A target effective electron mass among crystals that contain oxygen

The aim is to find, among 12 crystals that contain oxygen, one whose effective electron mass comes to 0.43 mₑ, within 0.02 mₑ. I ran SOGGA in VASP 6.6.1 for one candidate at a time. Here are the candidates with their band gap, as found in earlier calculations:

<table>
<tr><th>candidate</th><th>structure</th><th>band gap (eV)</th></tr>
<tr><td>LaScO3</td><td>P-6m2</td><td>1.4</td></tr>
<tr><td>Sr2ScBiO6</td><td>R-3</td><td>2.2</td></tr>
<tr><td>WO3</td><td>P6/mmm</td><td>0.6</td></tr>
<tr><td>MgCdO2</td><td>P4/nmm</td><td>0.7</td></tr>
<tr><td>BaSrScBiO6</td><td>R3</td><td>2.1</td></tr>
<tr><td>LaYV2O8</td><td>I-4</td><td>2.8</td></tr>
<tr><td>TeSeO6</td><td>R-3</td><td>1.1</td></tr>
<tr><td>LaLuO3</td><td>P-6m2</td><td>1.7</td></tr>
<tr><td>YAl3O6</td><td>R3</td><td>4.9</td></tr>
<tr><td>Y3AlO6</td><td>R3</td><td>4.5</td></tr>
<tr><td>Ba2ScBiO6</td><td>R-3</td><td>2.0</td></tr>
<tr><td>Hf2SiGeO8</td><td>I-4m2</td><td>4.8</td></tr>
</table>

Among crystals that contain oxygen, the earlier calculations mostly pair a larger band gap with a larger effective electron mass. I applied this rule only to crystals that contain oxygen when choosing the next candidate.

The first candidate was LaScO3. Its effective electron mass came out as 0.51 mₑ.

The value lies above the target, so I went on to TeSeO6, whose band gap is smaller (1.1 eV). It gave 0.43 mₑ.

The value is close enough to 0.43 mₑ, so this crystal is the one I wanted, found after two runs.